Among 12 crystals of space group Pmn2_1 that contain nitrogen, we seek one with a formation energy of −1.1311 eV/atom ± 0.0500 eV/atom, computing candidates in turn with PBEsol using ABINIT 10.8.3. The mean atomic mass, already known, is listed for each candidate:

| candidate | mean atomic mass (u) |
|---|---|
| AlGaPN | 35.4 |
| GaBSbN | 54.1 |
| InAlN2 | 42.5 |
| Ga2AsN | 57.1 |
| InBN2 | 38.4 |
| GaBPN | 31.4 |
| GaAlN2 | 31.2 |
| GaBAsN | 42.4 |
| Ca6AsPN2 | 37.4 |
| AlBN2 | 16.5 |
| ScBN2 | 20.9 |
| ScAlN2 | 25.0 |

Earlier results show that crystals of space group Pmn2_1 that contain nitrogen with a higher mean atomic mass mostly have a higher formation energy. The selection follows this trend.

The first candidate, InAlN2, gives −0.7043 eV/atom. The value is too high. GaBPN, with a lower mean atomic mass (31.4 u), gives −0.4864 eV/atom. GaBPN departs from the expected trend, moving away from the target. Factors beyond the mean atomic mass matter, and the search continues. Since the value lies above the target, we turn to AlBN2, whose mean atomic mass is lower at 16.5 u. It gives −1.1594 eV/atom. This crystal fulfils the requirement, and the search is complete after three runs.